Screening of crystals of four elements for a target band gap

Among 8 crystals of four elements, a crystal with a band gap of 3.5 eV, within 0.2 eV, is sought. Candidates are calculated one after the other with PBEsol in GPAW. Below, the candidates are listed together with their mean nearest-neighbour distance, known from earlier calculations.

```
candidate          mean nearest-neighbour distance (Å)
Bi4P2Te5Se (P3m1)                                 2.92
MgCd3SeS3 (P3m1)                                  2.52
Co2Pd2Si3Ge (Pm)                                  2.31
ScNbN2Cl2 (P-6m2)                                 2.12
LaYTa2O8 (C2)                                     1.98
TiVCN (R3m)                                       2.08
Al4AsP3O16 (I-4)                                  1.61
AlGaInSb3 (P3m1)                                  2.68
```

In choosing candidates, use is made of earlier results for crystals of four elements, in which a smaller band gap was mostly found where the mean nearest-neighbour distance was larger.

A first calculation was made for TiVCN, giving 0.0 eV. To bring the result up, a candidate with a smaller mean nearest-neighbour distance is needed. The next calculation is for Al4AsP3O16, with a mean nearest-neighbour distance of 1.61 Å, and gives 5.0 eV. Since the result was too high, LaYTa2O8 was chosen next for its larger mean nearest-neighbour distance of 1.98 Å. A value of 3.9 eV was obtained. At this stage the search is considered complete, with no crystal found. The results so far, read together with the search rule, point to a mean nearest-neighbour distance between 1.98 Å and 2.08 Å. No untried candidate is located in that range. Of all the results, the one for LaYTa2O8 came closest, at 3.9 eV. The total effort amounted to three runs.